## Which biaxial strain in its plane gives NbSe2 (single layer) the right mean nearest-neighbour distance

We want to find the biaxial strain in its plane at which NbSe2 (single layer) has a mean nearest-neighbour distance of 2.5997 Å, give or take 0.0010 Å. To get there, we run r2SCAN in VASP. Keep in mind that the choices are -0.75, 0, +0.75 and +1.5 %. We can't do a run at any other setting.

We start at 0 % and get 2.6061 Å. So far the result is too high. The physics helps here: stretching a crystal usually moves its atoms apart. Following that, we pick -0.75 %, which comes out at 2.5998 Å. This result meets the target within the tolerance, and with two runs made, we're finished.